**Matching a target Young's modulus among crystals that contain magnesium**

The question is which of 11 crystals that contain magnesium has a Young's modulus of 128 GPa, to within 6 GPa. We answer it with MACE-MPA-0 calculations in MACE 0.3.16, one candidate at a time.

Earlier calculations provide the mean nearest-neighbour distance for every candidate, as the following table shows.

```
candidate     structure  mean nearest-neighbour distance (Å)
Li4MgP2            R-3m                                2.499
MgZn2Cd3O6         P31m                                2.048
MgBe3O4              Pm                                1.683
MgNiF4             Cmmm                                2.014
LaMg2SbO6           R-3                                2.069
LiMgP              Pnma                                2.563
Mg4SiGe2SnN8         P1                                1.909
CaMgTi4O8          Amm2                                2.059
LaMgBiSb         P4/nmm                                3.155
Mg4SiSnO8          P3m1                                1.881
MgSeO               R3m                                2.194
```

In earlier results for crystals that contain magnesium, the Young's modulus is mostly lower where the mean nearest-neighbour distance is larger. This guides which candidate we examine next.

The search begins with LaMgBiSb, which yields 65 GPa. Being below the target, this points to a crystal with a smaller mean nearest-neighbour distance, and Li4MgP2, at 2.499 Å, yields 40 GPa. Contrary to the rule of thumb, Li4MgP2 lands further from the target, which shows that mean nearest-neighbour distance is not all that counts. The search goes on. To bring the value up, we select MgNiF4, whose mean nearest-neighbour distance of 2.014 Å is smaller, and obtain 127 GPa. With this result, the search finds the crystal that matches the target of 128 GPa.